In search of the right share of Ca replaced by Mg: the lattice parameter c of CaCN2 (R-3m)

Using LDA in GPAW, I looked for the share of Ca replaced by Mg at which the lattice parameter c of CaCN2 (R-3m) equals 5.312 Å to within 0.010 Å. The settings available to me were limited to 0, 33.3, 66.7 and 100 %.

I started at 66.7 % and got 5.111 Å. Since the value is too low and one run cannot show the direction, I added a run at 33.3 %. It gives 5.216 Å. The linear estimate from the last two runs is about 3 %. The nearest setting I can use is 0 %, which gives 5.319 Å. That is close enough to the target of 5.312 Å, so the search ends after three runs.